### Finding a target maximum zone-centre phonon frequency without LO shift among crystals of space group I-42m

The task is to find, among 11 crystals of space group I-42m, a crystal whose maximum zone-centre phonon frequency without LO shift is 343 cm⁻¹ within 9 cm⁻¹. I run PET-OMAD-S in UPET for one candidate after another. For each candidate I already have the mean atomic mass, shown in the table below.

```
candidate   mean atomic mass (u)
Zn2AlAgSe4                 72.69
TlCd2AgSe4                106.62
CaCu2SiTe4                 88.21
In4SbAs3                  100.73
Mg2AlAgSe4                 62.42
VCu3S4                     46.23
Cu2HgGeS4                  66.07
La2CrO6                    47.31
Al4AsP3                    34.47
Li3BiTe4                   92.52
NaAg2SbS4                  61.09
```

Earlier results for crystals of space group I-42m show that those with a higher mean atomic mass mostly have a lower maximum zone-centre phonon frequency without LO shift. I use this to choose the next candidate.

1. I begin the search with VCu3S4 and obtain 432 cm⁻¹.
2. Too high. The next candidate should have a higher mean atomic mass, so I pick NaAg2SbS4 (61.09 u), which gives 350 cm⁻¹.

That fits 343 cm⁻¹ within the tolerance, and the search ends after two runs.